Which share of Li replaced by Mg gives LiAlO2 (P4_12_12) a maximum gap near the Fermi level of 4.2 eV, within 0.1 eV? Calculations with PBEsol+D3 in SIESTA 5.4.2 settle this. We take the structures from an earlier relaxation with PBEsol. Only 0, 6.25, 12.5 and 25 % are available as settings for the runs.

Our first run uses 25 % and returns 3.8 eV.

Our first run sits at an extreme setting, and its value comes out too low. Only settings on one side remain, so we try 12.5 % next, which gives 4.2 eV. With this result inside the tolerance, the search is complete.